At which biaxial strain in the (100) plane does the in-plane stress of Sc2Ge2O7 (C2/m) reach 5.69 GPa, within 0.60 GPa? This is answered here by calculations with r2SCAN in the unnamed code. Calculations are available only at the following settings: -3, -1.5, +1.5 and +3 %.

Run one is made at -1.5 %. It gives -3.03 GPa.

Because more stretching needs more tensile stress, a result that is too low tells us which side to search on. The next run uses +1.5 % and gives 3.03 GPa.

A linear estimate from the last two results puts the target near +2.8 %. We run the closest available setting, +3 %, and obtain 5.86 GPa.

This is close enough to 5.69 GPa to stop, after three runs in total.